The target is a shear modulus of 124.2 GPa, with a tolerance of 4.0 GPa, among 12 crystals of space group Amm2 that contain boron. Each candidate is calculated in turn with PET-OMat-S in UPET. Listed below is the formation energy of the candidates, as found in earlier calculations.

```
candidate,formation energy (eV/atom)
Fe3Co5B4,-0.28
VMnAl2B2,-0.44
Cr2WB3,-0.45
MnCoB2,-0.40
GaB3Sb4,0.39
Ni2BC,0.18
Ti6BC3,-0.54
Co4Ni3PtB4,-0.21
Th2FeReB8,-0.53
FeCo3Ni4B4,-0.26
FeCoNi6B4,-0.25
MnFe3Co4B4,-0.28
```

For crystals of space group Amm2 that contain boron, earlier results suggest that the shear modulus is mostly lower where the formation energy is higher. Candidates are chosen with this in mind.

The search begins with MnCoB2, which gives 130.0 GPa.

With the result too high, Fe3Co5B4 follows, having a higher formation energy of -0.28 eV/atom. It gives 123.1 GPa.

This crystal is the one that was looked for, found after two runs.